Goal: a band gap of 2.17 eV for BaSrTi2O6 (Cm), within 0.03 eV, by varying the biaxial strain in the (001) plane. All runs use PBEsol in VASP. Only the settings 0, +1.5, +3 and +4.5 % are available for runs.

The search starts at 0 % with a result of 2.04 eV.

The first run was made at an end of the range, and its value falls short of the target. This leaves settings on one side only, and +3 %, run next, gives 2.27 eV.

The linear estimate from the last two runs is about +1.7 %. The next run uses the nearest available setting, +1.5 %, and gives 2.10 eV.

Neither of the neighbouring settings +1.5 % and +3 % gives a result within the tolerance, although 2.17 eV lies between their results. The nearer result is that of +1.5 %, 2.10 eV. The target would be reached at about +2.1 % on a straight line between them.